The lattice parameter c of NaYZr2O6 (Amm2) is to be brought to 5.9753 Å, with a tolerance of 0.0070 Å, by varying the pressure. All values are obtained from PET-OMat-S calculations in UPET 0.3.1. It is assumed that runs are possible at 0, 1.5, 3 and 6 GPa and at no other settings.

First, the calculation is carried out at 0 GPa. The result is 6.0133 Å. The next setting is fixed by the observation that pressure usually shortens the lattice parameters. As the present value is too high, the run is made at 3 GPa. It gives 5.9355 Å. The linear estimate from the last two runs is about 1.5 GPa. Since 1.5 GPa is the nearest available setting, it is chosen, and it gives 5.9725 Å. The result agrees with the target within the tolerance, so the search is stopped after three runs.